## Finding the biaxial strain in the plane normal to [001] that gives MgS (rock salt) a chosen minimum direct gap

Suppose we need the minimum direct gap of MgS (rock salt) to be 3.42 eV, within 0.03 eV. We find the biaxial strain in the plane normal to [001] that achieves this by calculating with PBEsol in the unnamed code at one setting after another. The calculations can only be run at the following settings: -3, -2.5, -2, -1.5, -1, -0.5, 0, +0.5, +1, +1.5, +2, +2.5 and +3 %.

To start, we try 0 %, which gives 3.69 eV.

The value is above the target. With only one point we cannot yet say in which direction to move, so we try +2 % next and get 3.42 eV.

The value is within the tolerance, which completes the search after two runs.